I look for the biaxial strain in the (110) plane at which the mean nearest-neighbour distance of MgAg (CsCl type) comes to 2.8562 Å, within 0.0004 Å, using r2SCAN in the unnamed plane-wave code. Runs were possible only at 0, +0.8, +1.6 and +2.4 %, so the answer is limited to these settings.

My first run is at 0 % and yields 2.8618 Å.

At the extreme setting used first, the computed value is too high. The remaining settings lie on a single side, and +1.6 % is taken next. It gives 2.8564 Å.

That is close enough to 2.8562 Å: +1.6 % gives 2.8564 Å. I needed two runs.